## Screening of crystals of three elements for a target band gap

For 15 crystals of three elements, the band gap is computed one by one with HSE03 using VASP, until a value of 3.87 eV within 0.20 eV is found. The crystal structures were relaxed beforehand with PBE. Each candidate is listed with its mean atomic mass, which is known beforehand.

```
candidate	structure	mean atomic mass (u)
ZrGeO4	Cmmm	38
HgPbTe2	R3m	166
NaCrO2	C2/m	27
K5NaSe3	P-62m	51
TaNbSe5	Cmcm	96
MgZnTe2	R3m	86
ScBiO3	R3c	60
Sc2GeTe4	I-4m2	96
SiGeO4	P6_3mc	27
BaZrO3	cubic perovskite	55
Hg2SeS	P3m1	128
ZrTiO4	P2_12_12	34
In3SbAs2	I-4m2	103
AlIn3O6	R3	47
VAlO4	P6_3mc	24
```

Earlier results for crystals of three elements show that a higher mean atomic mass mostly goes with a smaller band gap. This is used to guide the choice of candidates. A first calculation is made for VAlO4, giving 4.49 eV. The value exceeds the target. Next, ZrGeO4 is chosen for its higher mean atomic mass (38 u), and 2.67 eV is obtained. The value falls short of the target. Next, NaCrO2 is chosen for its lower mean atomic mass (27 u), and 4.28 eV is obtained. As the value lies above the target, ZrTiO4 is selected, having a higher mean atomic mass of 34 u. It gives 3.96 eV. The crystal looked for is thus identified, its result matching the target of 3.87 eV.